This search concerns GaP (zinc blende). We want the thickness of a film with (110) faces at which its ionisation energy is 5.414 eV, within 0.010 eV. All runs use revPBE in GPAW. The crystal structures were relaxed beforehand with another method, PBEsol. The available settings are 3.8, 5.8, 7.7 and 9.6 Å. No other values can be used.

The first run is at 5.8 Å. It gives 5.274 eV. This is too low. One run does not show which way to go. So we make a second run at 9.6 Å. It gives 5.215 eV. That was the wrong direction. The next run is at 3.8 Å, on the other side. It gives 5.420 eV. That meets the target of 5.414 eV. No more runs are needed.

Here are all the runs, listed in the order in which they were done.

```json
[
  {"thickness (Å)": 5.8, "ionisation energy (eV)": 5.274},
  {"thickness (Å)": 9.6, "ionisation energy (eV)": 5.215},
  {"thickness (Å)": 3.8, "ionisation energy (eV)": 5.420}
]
```